### Finding the pressure at which Ta3SeI7 (P6_3mc) has the wanted maximum zone-centre phonon frequency without LO shift

We want to find the pressure at which the maximum zone-centre phonon frequency without LO shift of Ta3SeI7 (P6_3mc) comes to 284.7 cm⁻¹, to within 1.0 cm⁻¹, using PBE+D3(BJ) calculations in the unnamed plane-wave code. Only the settings 0, 2, 4 and 8 GPa are available for runs.

At 0 GPa, the starting point, the result is 272.5 cm⁻¹. The first run already used the setting at the end of the range, and its value came out too low. Only settings on one side remain, so the next run used 4 GPa, which gave 284.4 cm⁻¹. That result falls inside the tolerance, and the search ends after two runs.